# Finding the strain along [100] under uniaxial stress that gives CoPdSi2 (P2_1) a chosen uniaxial stress

The task: find the strain along [100] under uniaxial stress at which CoPdSi2 (P2_1) has a uniaxial stress of 1.6 GPa, within 0.4 GPa. We calculate with LDA in SIESTA 5.4.2. Runs are available at -2.4, -1.2, +1.2 and +2.4 % and at no other setting, so the answer must be one of these.

Our first setting is -1.2 %. It gives -2.1 GPa. So far the result is too low. We know that more stretching needs more tensile stress. This points us to +2.4 %, and the run there gives 3.3 GPa. A linear estimate from the last two runs points to about +1.3 %. We run at +1.2 %, the closest setting we have, and get 1.8 GPa. This is within the tolerance, so the search stops here.